We look for a crystal with an elastic constant C11 of 373 GPa, allowing 10 GPa, among 11 crystals that contain silicon. One candidate at a time is calculated with PBE in GPAW.

Earlier calculations give the volume per atom for every candidate, as listed below.

```
candidate     structure  volume per atom (Å³)
Si6GeSn             R3m                  22.5
TaSiC2            P-4m2                  12.5
Si3PbC4            P3m1                  12.4
Ca2Si      antifluorite                  30.7
MoSiC2            P-4m2                  11.9
SiSnC2           P6_3mc                  13.3
SiSn        zinc blende                  27.9
MgSiO3              R3c                   8.7
Si5SnC6            P31m                  11.4
WSiC2              P3m1                  11.7
TaNbSi2          P4/mmm                  17.1
```

Within crystals that contain silicon, the elastic constant C11 has mostly been lower where the volume per atom is larger, according to earlier results. This rule, limited to crystals that contain silicon, steers the choice of candidates.

We begin with MoSiC2. Its elastic constant C11 comes out as 321 GPa. Because this is too low, we try MgSiO3, which has a smaller volume per atom (8.7 Å³), and obtain 441 GPa. A linear estimate through the last two results gives a volume per atom of about 10.5 Å³. Next is Si5SnC6, with 11.4 Å³, the closest among the remaining candidates. The result is 435 GPa. Because this is too high, we try WSiC2, which has a larger volume per atom (11.7 Å³), and obtain 398 GPa. After four runs, the search ends without a match. The results so far and the rule that guided the search place the wanted crystal at a volume per atom between 11.7 Å³ and 11.9 Å³, yet none of the untried candidates falls in that range. The closest result was that of WSiC2, at 398 GPa.